To establish the share of P replaced by As that gives B2PN (P3m1) a volume per atom of 9.5 Å³, within 0.1 Å³, a series of PBE calculations is run in VASP 6.6.1. Calculations are available only at 0, 33.3, 66.7 and 100 %.

At 0 %, the starting point, the calculation gives 8.9 Å³. A value that is too low at the very edge of the range leaves only one direction open. Accordingly, 33.3 % is tried next, with a result of 9.2 Å³.

The last two results, joined by a straight line, point to about 67 %. The nearest available setting is used, at 66.7 %, and gives 9.5 Å³. With this result inside the tolerance, the search is complete after three runs.